Among 12 films with (100) faces, one is sought whose electron affinity is 3.7 eV, within 0.1 eV. Each candidate is calculated in turn, using HSE06@PBE in GPAW. Before these calculations, the structures were relaxed with LDA.

The table below lists the band gap of each candidate. These values come from earlier calculations.

```
candidate        crystal structure                     film  band gap (eV)
AlGaO3(100)                   C2/m                   11.5 Å            5.2
RbGaBrF3(100)                    –   7 Å, Br at the surface            5.5
Li3AlGa2O6(100)               C2/m                    4.3 Å            3.9
LiAgS(100)                    Cmcm                    6.8 Å            3.0
ZrSi3O8(100)                  Cmmm                    8.9 Å            4.0
MgZnF4(100)                   Cmmm                    9.7 Å            6.9
ZnGeN2(100)                 Pna2_1                    8.1 Å            2.3
GaAlP2(100)                  P-4m2                    5.8 Å            1.1
ZrO2(100)                 P4_2/nmc                    5.3 Å            4.3
Ga3InO6(100)                     –  12 Å, In at the surface            3.9
B3PN2(100)                    Imm2                    5.5 Å            2.8
RbGaClF3(100)                    –   7 Å, Cl at the surface            6.8
```

Earlier work on films with (100) faces gives a rule. A larger band gap mostly means a smaller electron affinity. The search follows this rule. The first calculation is for ZrO2(100). Its electron affinity is 1.4 eV. This lies below the target. A crystal with a smaller band gap is tried next: GaAlP2(100), at 1.1 eV. The result is 4.9 eV. On a straight line through the last two points, the target lies at a band gap of about 2.2 eV. ZnGeN2(100), with 2.3 eV, is nearest among those left. Its result is 4.0 eV. By a linear estimate, the target needs a band gap of about 2.7 eV. Among the remaining crystals, B3PN2(100) is closest (2.8 eV). It gives 3.8 eV. This crystal fits. Four runs were made in all.